**Matching a wanted band gap within a set of crystals of two elements**

To find a crystal with a band gap of 0.969 eV, within 0.070 eV, among 15 crystals of two elements, we calculate the band gap of the candidates one by one, with LDA in VASP 6.6.1. The crystal structures were relaxed beforehand with r2SCAN+D3(BJ). The following table shows the mean atomic mass, which is known for every candidate.

```
candidate  structure  mean atomic mass (u)
ZrSe2      CdI2 type                 83.06
TeI             C2/m                127.25
TaS2        P6_3/mmc                 81.69
TaS2       CdI2 type                 81.69
Hf3Te2        I4/mmm                158.13
BiS            P-3m1                120.52
AsS2            C2/m                 46.35
AlCl3           C2/m                 33.33
GaSe          P6_3mc                 74.35
SiP2            Pbam                 30.01
PCl5          P4/nmm                 34.70
H11C19        P2_1/c                  7.98
C5Br4         P2_1/c                 42.19
NbS2             R3m                 52.34
PdSe2      CdI2 type                 88.12
```

For crystals of two elements, earlier results suggest that where the mean atomic mass is higher, the band gap is mostly smaller. That points us toward the next candidate.

1. The first candidate is GaSe, and its band gap comes out as 0.732 eV.
2. The value falls short, so we go to NbS2, whose mean atomic mass of 52.34 u is lower. We obtain 0.000 eV.
3. NbS2 did not behave as the rule of thumb predicts, since its result moved away from the target. So the mean atomic mass is not everything, and we continue. We are below the target, so we move to a lower mean atomic mass and take SiP2 (30.01 u). The result is 1.014 eV.

With this crystal the target of 0.969 eV is met, and the search ends after three runs.